The task is to find the pressure at which the lattice parameter c of AlGa2P3 (Cm) reaches 9.18 Å, within 0.01 Å. We answer this with PBEsol calculations in VASP 6.6.1. The workflow can run calculations only at 0, 1, 2, 3 and 4 GPa.

The first run, at 4 GPa, gives 9.05 Å. The next run uses 2 GPa. It was chosen because the value so far is too low and because pressure usually shortens the lattice parameters. The result is 9.11 Å. A straight line through the last two runs reaches the target at about -0.3 GPa. The nearest setting available is 0 GPa, which gives 9.18 Å. This meets the target within the tolerance, and the search is complete after three runs.